At which strain along [11-20] under uniaxial stress does the volume per atom of Zn3Si2GeN6 (P31m) reach 11.117 Å³, within 0.007 Å³? This was determined by PBE calculations in VASP. The setting may take the values -0.8, 0, +0.8 and +1.6 % and no others.

The value obtained at 0 %, the starting point, is 11.159 Å³. So far the value is too high. It is known that stretching a crystal usually gives it more volume. The search therefore continues with -0.8 %, and the result is 11.114 Å³.

This value meets the target within the tolerance, and the search is therefore complete. An interpolation between the runs places the exact target of 11.117 Å³ near -0.747 %.